Finding the pressure that gives AlInSbP (Pmm2) a desired minimum direct gap

Suppose we need the minimum direct gap of AlInSbP (Pmm2) to be 0.33 eV, within 0.01 eV. Calculations with PBEsol in GPAW tell us which pressure achieves this. Calculations are available only at the following settings: 0, 0.5, 1 and 2 GPa.

At 2 GPa, the first run gives 0.39 eV.
Starting at the limit of the range, the first run gave too high a value. The remaining settings all lie on one side of it. Of these, 1 GPa comes next. Its run gives 0.36 eV.
From a linear estimate based on the last two runs, the target should be reached near 0.00 GPa. The closest setting we can use is 0 GPa, and it yields 0.31 eV.
Drawing a straight line through the two most recent results, the target lies at roughly 0.40 GPa. At the nearest setting, 0.5 GPa, the result is 0.33 eV.
Since this agrees with 0.33 eV within the tolerance, the search is complete after four runs.

The table below lists every run described above, in the order in which it was carried out.

```
pressure (GPa)  minimum direct gap (eV)
2                                  0.39
1                                  0.36
0                                  0.31
0.5                                0.33
```